Among 10 crystals of space group C2/m, we look for one with a density of states near the Fermi level of 0.563 states/eV per atom within 0.040 states/eV per atom, calculating the density of states near the Fermi level with optB86b-vdW in VASP for one candidate at a time. We use crystal structures that were relaxed beforehand with PBE. The mean atomic mass of each candidate is already known and appears in the following table.

<table>
<tr><th>candidate</th><th>mean atomic mass (u)</th></tr>
<tr><td>Ta2H</td><td>120.97</td></tr>
<tr><td>Cu2H</td><td>42.70</td></tr>
<tr><td>CoGe</td><td>65.78</td></tr>
<tr><td>FeNi2Pt</td><td>92.08</td></tr>
<tr><td>MnNi2Pt</td><td>91.85</td></tr>
<tr><td>Ga2Ni3Sn2</td><td>78.99</td></tr>
<tr><td>V2H</td><td>34.30</td></tr>
<tr><td>VWSi4</td><td>57.85</td></tr>
<tr><td>Al6CuRu2</td><td>47.51</td></tr>
<tr><td>CoNi2Pt</td><td>92.85</td></tr>
</table>

Earlier results establish a rule that holds for crystals of space group C2/m: the mean atomic mass and the density of states near the Fermi level mostly rise together. This rule steers the search.

We calculate Cu2H first and obtain 0.157 states/eV per atom.

The value falls short of the target, so we move to CoGe, whose mean atomic mass of 65.78 u is higher. It gives 0.570 states/eV per atom.

The result matches the target within the tolerance, which identifies this crystal as the one sought.